The aim is a mean nearest-neighbour distance of 1.7988 Å (tolerance 0.0010 Å) for Li2GeO3 (Cmc2_1), to be reached by varying the biaxial strain in the (001) plane. Calculations use PET-MAD-S 1.6 in UPET. No setting other than -2.4, -1.6, -0.8 and 0 % can be sampled.

The first run, at 0 %, gives 1.8016 Å.

The value obtained so far is too high. It is known that stretching a crystal usually moves its atoms apart, so the search moves to -0.8 % and obtains 1.7968 Å.

The target of 1.7988 Å is bracketed by the neighbouring settings -0.8 % and 0 %, and no setting lies in between. Of the two, -0.8 % comes closer with 1.7968 Å, still outside the tolerance. Linear interpolation suggests about -0.47 %.